The question addressed was at which pressure the Fermi velocity of TiAl3 (I4/mmm) attains 5.07 ×10⁵ m/s, within 0.01 ×10⁵ m/s. It was answered by r2SCAN calculations performed with GPAW 26.7.0. All structures had been relaxed previously, using PBEsol. No runs can be carried out except at 0, 1.5, 3, 4.5 and 6 GPa.

The search was started at 0 GPa. The result was 5.04 ×10⁵ m/s. A value below the target was obtained in the first run, which used a setting at one end of the range. The search is therefore continued on the one remaining side, with 1.5 GPa. The result is 5.07 ×10⁵ m/s. This lies within the tolerance, and the search is ended.